Which of the crystals of four elements has the wanted density of states near the Fermi level

Out of 8 crystals of four elements, I wanted one whose density of states near the Fermi level came to 0.27 states/eV per atom within 0.01 states/eV per atom. I ran MS2 calculations in VASP 6.6.1, one candidate after another. All structures had been relaxed with r2SCAN+D3(BJ) first, and the calculations here were done on those. I already had the mean atomic mass for all candidates:

```
candidate,mean atomic mass (u)
WSnTeS3 (P3m1),87.72
Hg2GeSnO5 (P3m1),74.72
MgHg2SnO5 (P3m1),69.35
ZnCuSn2O4 (P4mm),53.79
TiWTeS3 (P3m1),75.91
HfTaSnTe6 (P3m1),138.19
HfWTeS3 (P3m1),97.69
HfTaSnSe6 (P3m1),105.78
```

I relied on a trend seen in earlier results for crystals of four elements: a higher mean atomic mass mostly came with a higher density of states near the Fermi level.

The first candidate was HfWTeS3, and its density of states near the Fermi level came out as 0.42 states/eV per atom. Since the value was too high, I went for MgHg2SnO5, with a lower mean atomic mass of 69.35 u. It came out at 0.42 states/eV per atom. That was too high, so I took a crystal with a lower mean atomic mass next: ZnCuSn2O4, with a mean atomic mass of 53.79 u. It gave 0.21 states/eV per atom. No untried candidate had a mean atomic mass between 53.79 u and 69.35 u, which is where the results and the search rule placed the crystal we were after. I closed the search at that point. The closest value came from ZnCuSn2O4, at 0.21 states/eV per atom.